Biaxial strain in the (001) plane and the strain normal to the plane of NiAg4PdSn2 (Pm)

The aim is to find the biaxial strain in the (001) plane at which NiAg4PdSn2 (Pm) has a strain normal to the plane of -2.5 % within 0.3 %, using PBEsol calculations in Quantum ESPRESSO. Runs are available only at -2, -1, +1 and +2 %.

We begin at +1 % and obtain -1.3 %. Because a crystal that is stretched in a plane usually gets thinner across it, a value that is too high calls for a move toward +2 %. That run gives -2.3 %. The result matches the target of -2.5 % within the tolerance, so the search stops after two runs.